# Finding the biaxial strain in the (001) plane that gives Mg3Zn4CdO8 (Pm) a desired mean nearest-neighbour distance

For Mg3Zn4CdO8 (Pm), the biaxial strain in the (001) plane is sought at which its mean nearest-neighbour distance comes to 1.9929 Å, within 0.0010 Å, by means of PBE calculations performed with VASP 6.6.1. Calculations are available only at -1.5, 0, +1.5 and +3 %, so the answer can be given only in terms of these settings.

A first calculation at 0 % gives a value of 2.0031 Å. It is established that stretching a crystal usually moves its atoms apart. As the value found up to this point is too high, the search continued at -1.5 %, where the calculation gave 1.9936 Å. The result is thus within the tolerance, which concludes the search after two runs.